**Finding the pressure that gives BaZnSe2 (P3m1) a chosen lattice parameter a**

The task here is to find the pressure that brings the lattice parameter a of BaZnSe2 (P3m1) to 4.412 Å, with a tolerance of 0.008 Å. The answer comes from calculations with PET-MAD-S 1.6 using UPET. Calculations are available only at the following settings: 0, 0.5, 1, 1.5 and 2 GPa.

Our starting point is 2 GPa, which gives 4.285 Å. The value so far is too low. Since pressure usually shortens the lattice parameters, the next setting should lie on the side this indicates, so we try 1.5 GPa. It gives 4.314 Å. A straight line through the last two runs reaches the target at about -0.19 GPa. The nearest available setting is 0 GPa, which gives 4.453 Å. If we draw a straight line through the last two results, it meets the target near 0.44 GPa. We run at 0.5 GPa, the closest setting available, and obtain 4.409 Å. That is close enough to 4.412 Å, and the search stops after four runs.